# Screening crystals that contain manganese for a target mean nearest-neighbour distance

Among 11 crystals that contain manganese, I look for one whose mean nearest-neighbour distance is 1.745 Å within 0.030 Å. Each candidate gets its own r2SCAN+rVV10 calculation in the unnamed code.

The mean atomic mass of all candidates is known beforehand. It is given in the following table.

| candidate | mean atomic mass (u) |
|---|---|
| MnPt (CsCl type) | 125.0 |
| MnCr2S4 (spinel) | 41.0 |
| Mn3Cr3Ir2 (P-6m2) | 88.2 |
| MnFe4Co3 (Im-3m) | 56.9 |
| Ti3NbMn4 (Pmmm) | 57.0 |
| Mn2N (P-31m) | 41.3 |
| MgMnW2O8 (P2) | 47.9 |
| Mn2As2O7 (C2/m) | 33.8 |
| MnBrN (P-6m2) | 49.6 |
| Mn6NiPtN2 (P4/mmm) | 61.1 |
| La2MnCdO6 (R-3) | 54.1 |

Among crystals that contain manganese, a higher mean atomic mass has mostly gone with a larger mean nearest-neighbour distance in earlier results, and this guides my choice.

I start with Mn2N, which gives 1.952 Å. That is too high, so I take a crystal with a lower mean atomic mass next: Mn2As2O7, whose mean atomic mass is 33.8 u. It gives 1.760 Å. This is the crystal I was looking for, so the search ends here.